The search covers 13 crystals that contain oxygen and seeks a volume per atom of 12.50 Å³, within 0.20 Å³. Each step is one r2SCAN calculation in VASP.

The table lists the known mean atomic mass of each candidate.

| candidate | mean atomic mass (u) |
|---|---|
| MgO (P6_3mc) | 20 |
| SnO2 (CdI2 type) | 50 |
| TiO (WC type) | 32 |
| TaO (P4/mmm) | 98 |
| Ag3O (P-31m) | 85 |
| SrVO3 (cubic perovskite) | 37 |
| Y2Ti2O7 (Fd-3m) | 35 |
| TiO (NiAs type) | 32 |
| TiO2 (I4_1/amd) | 27 |
| SnO (CsCl type) | 67 |
| BaTiO3 (cubic perovskite) | 47 |
| KTi2BiO6 (Fm-3m) | 44 |
| Zr3O (Cu3Au type) | 72 |

Since earlier results for crystals that contain oxygen mostly pair a higher mean atomic mass with a larger volume per atom, the search is guided by the mean atomic mass.

Starting with Y2Ti2O7, the calculation gives 11.71 Å³.

Since the value is too low, the next candidate has a higher mean atomic mass: BaTiO3, with 47 u. Result: 12.87 Å³.

A linear estimate puts the target at a mean atomic mass of about 43 u. KTi2BiO6, at 44 u, is the nearest remaining candidate and gives 11.82 Å³.

After three runs, the search ends without a match. The results so far and the rule that guided the search put the wanted mean atomic mass between 44 u and 47 u, but no untried candidate falls in that range. The closest result was that of BaTiO3, at 12.87 Å³.